Setting the minimum direct gap of SnSiO4 (R-3m) by variation of pressure

For SnSiO4 (R-3m), the pressure is sought at which the minimum direct gap equals 3.678 eV to within 0.030 eV. The minimum direct gap is calculated with r2SCAN+rVV10 using VASP. The geometries were not relaxed in these calculations but taken from an earlier relaxation with r2SCAN. The accessible settings are limited to 0, 2, 4 and 8 GPa, and the answer is therefore confined to these values.

A first calculation was made at 0 GPa. It gave 3.507 eV. Because the first run was made at the extreme setting and its result was too low, the search can proceed in one direction only. The run at 4 GPa followed and gave 3.811 eV. A straight line through the last two runs reaches the target at about 2.2 GPa. The nearest available setting, 2 GPa, gave 3.668 eV. The result agrees with the target of 3.678 eV within the tolerance, so no further runs are needed. The search took three runs.